Target elastic constant C44 within crystals of space group Pm-3m that contain carbon

This search covers 8 crystals of space group Pm-3m that contain carbon. It seeks an elastic constant C44 of 103.05 GPa (tolerance 2.00 GPa) and calculates it with PBE in SIESTA for one candidate at a time. Known volume per atom of the candidates, from earlier calculations, is listed below.

```
candidate  volume per atom (Å³)
Sc3AlC                   18.415
Fe3SnC                   11.267
La3InC                   29.215
Sc3TlC                   18.977
Mg3GaC                   17.499
La3AlC                   28.644
Sc3SnC                   18.702
Sc3GaC                   18.040
```

Earlier results for crystals of space group Pm-3m that contain carbon show that those with a larger volume per atom mostly have a lower elastic constant C44. This guides the choice here.

For La3InC, the first candidate, the result is 36.63 GPa.

The result falls short, so the search moves to a smaller volume per atom: Fe3SnC (11.267 Å³) yields 104.18 GPa.

That matches the target of 103.05 GPa, so this is the crystal sought. The search ends after two runs.